The electron affinity of SnSe (single layer) as a function of biaxial strain in its plane

The question is at which biaxial strain in its plane the electron affinity of SnSe (single layer) reaches 3.792 eV, within 0.004 eV. Calculations with LDA in Quantum ESPRESSO 7.5 answer it. Geometries come from a separate, earlier relaxation with PBE. Calculations are available only at 0, +0.75, +1.5 and +2.25 %, so the answer must be chosen from these settings.

Starting at 0 % gives 3.781 eV.

The opening run, at the outermost setting, returned a value that is too low. The remaining candidates all lie on one side of it, so +0.75 % follows, with a result of 3.792 eV.

The result is within the tolerance, which ends the search after two runs.